For Fe3Ni2Pd (C2/m), we look for the biaxial strain in the (001) plane at which the density comes to 9.055 g/cm³ within 0.020 g/cm³. All runs use PET-OMat-S and are done in UPET. Runs can be done at -2, -1, 0, +1 and +2 %, but not at any setting in between or beyond.

We start at 0 % and get 8.914 g/cm³. So far the value is too low. Since stretching a crystal usually lowers its density, the next setting to try is -2 %, which gives 9.115 g/cm³. Drawing a straight line through the last two points puts the target near -1.4 %, so we run at -1 %, the closest setting available, and get 9.017 g/cm³. None of the available settings works. The target of 9.055 g/cm³ falls between the results for the neighbours -2 % and -1 %, and both miss by more than the tolerance. Of the two, -1 % comes closest with 9.017 g/cm³. A straight line between the results suggests about -1.4 %.